Matching a target volume per atom within a set of crystals of space group Cm

Out of 14 crystals of space group Cm, which one has a volume per atom of 21.617 Å³, to within 0.500 Å³? I calculated the candidates one by one with PBE in the unnamed plane-wave code.

As a guide, the mean atomic mass of all candidates is listed here.

```
candidate	mean atomic mass (u)
Al2Ga2InAs2P3	55.1
GaB5Sb2As4	55.6
MgHfO3	50.2
Zn6Al3GaO12	33.4
Ti3WSi8	46.0
Mg2ZnSi3N6	23.5
Si5Ge3	44.8
Sc2AlInN4	36.0
Ca2Mg4AsN3	29.4
Al3GaO6	24.7
Ca2Mg4As3N	41.6
Al2Sb6PN7	57.1
Ga6AsP5	54.0
Al2Ga3In3N8	45.0
```

To choose the next candidate, it helps that for crystals of space group Cm a higher mean atomic mass has mostly gone with a larger volume per atom in earlier results. First up is Si5Ge3, and its volume per atom is 22.831 Å³. That is too high, so the next candidate should have a lower mean atomic mass: Ca2Mg4As3N, with 41.6 u. It gives 21.453 Å³. That is within tolerance, so this crystal is the answer to the search.